Finding the share of Al replaced by Cu that gives Al (fcc) a chosen transverse speed of sound

Using PBEsol in VASP, we look for the share of Al replaced by Cu at which Al (fcc) has a transverse speed of sound of 3.282 km/s, give or take 0.040 km/s. The workflow can run calculations only at 0, 25, 75 and 100 %.

We start at 25 % and obtain 3.124 km/s.

Since the result is too low and a single point says nothing about the direction, we add a run at 100 %, which gives 2.508 km/s.

From a straight line through the last two points, the target should lie near 6 %. The nearest setting we can use is 0 %, and it gives 3.283 km/s.

Since this is close enough to 3.282 km/s, within the tolerance, no further runs are needed. The search took three runs in total.